### Pressure needed for a given lattice parameter c in Sr2ZrHfO6 (P4/mmm)

Question: at which pressure does the lattice parameter c of Sr2ZrHfO6 (P4/mmm) reach 8.114 Å, within 0.006 Å? Calculations with PBEsol in VASP answer it. The accessible settings are limited to 0, 2, 4, 6 and 8 GPa.

At 6 GPa the first run gives 8.141 Å. The result so far is too high. As pressure usually shortens the lattice parameters, the search moves to 8 GPa, which yields 8.114 Å. That is within the tolerance. The search stops here, after two runs.